The goal is the biaxial strain in the (0001) plane at which Co3NiSi8 (R-3m) has a mean nearest-neighbour distance of 2.259 Å, to within 0.002 Å. Each run uses LDA in CP2K. The available settings are -3, -2, -1 and 0 %. No others can be computed.

Start at 0 %. This gives 2.265 Å. So far the result is too high. We know that stretching a crystal usually moves its atoms apart. That points to -2 %, which gives 2.254 Å. By a linear estimate, the target lies at about -1.1 %. The closest available setting is -1 %, and it gives 2.262 Å. No setting meets the target of 2.259 Å. The neighbouring settings -2 % and -1 % bracket it, but neither result is within the tolerance. The closer one is -1 %, with 2.262 Å. A straight line between the two results reaches 2.259 Å at about -1.4 %.